Locating the target linear thermal expansion coefficient at 300 K in a screen of crystals of space group I4/mmm

Using PBEsol in VASP, we calculate the linear thermal expansion coefficient at 300 K of 11 crystals of space group I4/mmm one by one until one reaches 9 ×10⁻⁶/K within 1 ×10⁻⁶/K.

Earlier calculations have already provided the bulk modulus of every candidate:

\begin{tabular}{lr}
\hline
candidate & bulk modulus (GPa) \\
\hline
YRu2Si2 & 164 \\
CaPd2Si2 & 116 \\
Sr5CaBi2N2 & 49 \\
WMo2 & 296 \\
TaAl3 & 139 \\
Zr2HfN3 & 276 \\
Sc3InN4 & 203 \\
Ca2Bi & 34 \\
Ca2As & 41 \\
CaRu2As2 & 115 \\
LaNi2P2 & 139 \\
\hline
\end{tabular}

Earlier results show that for crystals of space group I4/mmm the bulk modulus and the linear thermal expansion coefficient at 300 K mostly move in opposite directions: a higher bulk modulus, a smaller linear thermal expansion coefficient at 300 K. The choice follows this rule. The first calculation, for WMo2, gives 5 ×10⁻⁶/K. Below target. The next candidate, Sc3InN4, has a lower bulk modulus of 203 GPa and gives 9 ×10⁻⁶/K. This is the crystal that was looked for, and the search ends.